Goal of this search: a strain normal to the plane of 0.59 % for ZrHfMo2N4 (P-6m2), with a tolerance of 0.10 %. The setting varied is biaxial strain in the (0001) plane. Calculations use PET-OMat-S in UPET 0.3.1. We may pick from -2, -1, +1 and +2 %. No other setting can be run.

Run one is at +2 %. It yields -1.18 %. Here the result is too low. It is known that a crystal that is stretched in a plane usually gets thinner across it. Following this, we try -1 %. It yields 0.62 %.

This is within the tolerance. The search ends. An interpolation between runs suggests exactly 0.59 % at roughly -0.95 %.